This search seeks the pressure for which Zr2Ti2NbN5 (Immm) has a mean nearest-neighbour distance of 2.158 Å, with a tolerance of 0.002 Å. Each run is a SevenNet-l3i5 calculation performed in SevenNet. Calculations are available only at the following settings: 0, 4, 8 and 16 GPa.

Starting at 0 GPa, one obtains 2.203 Å.
The result up to this point is too high. Given that pressure usually brings the atoms closer together, the setting 8 GPa is examined next. It gives 2.179 Å.
The last two results, joined by a straight line, point to about 15.0 GPa. Calculation at the nearest available setting, 16 GPa, returns 2.158 Å.
The result at 16 GPa, 2.158 Å, is sufficiently close to 2.158 Å. In total, three runs were needed.

The runs described above are listed below in the order in which they were carried out.

| pressure (GPa) | mean nearest-neighbour distance (Å) |
|---|---|
| 0 | 2.203 |
| 8 | 2.179 |
| 16 | 2.158 |